For GaInAsP (R3m), the density depends on the biaxial strain in the (0001) plane. Using PET-MAD-S 1.6 in UPET 0.3.1, we search for the biaxial strain in the (0001) plane that gives 4.92 g/cm³, within 0.01 g/cm³. Consider only -1.5, -0.75, 0, +0.75 and +1.5 %, since runs at any other setting are not possible here.

Start with 0 %. The result is 4.97 g/cm³. The value so far is too high. Since stretching a crystal usually lowers its density, the next setting is +0.75 %. It gives 4.91 g/cm³. This meets the target of 4.92 g/cm³ within the tolerance. The search ends after two runs.